Question: at which pressure does the band gap of MgZnO2 (R3m) reach 1.642 eV, within 0.010 eV? Answered by calculations with PBE in FLEUR MaX-R8.1. Settings that can be run are limited to 0, 3, 6 and 12 GPa.

Initial setting 12 GPa. Result: 1.852 eV. The starting setting was the end of the available range, and its value was too high. The search can move in one direction only. Next: 3 GPa, giving 1.704 eV. Straight-line estimate: -0.8 GPa. Next run at the nearest available setting, 0 GPa. Result 1.647 eV. The target was 1.642 eV, and this result is within tolerance. Done.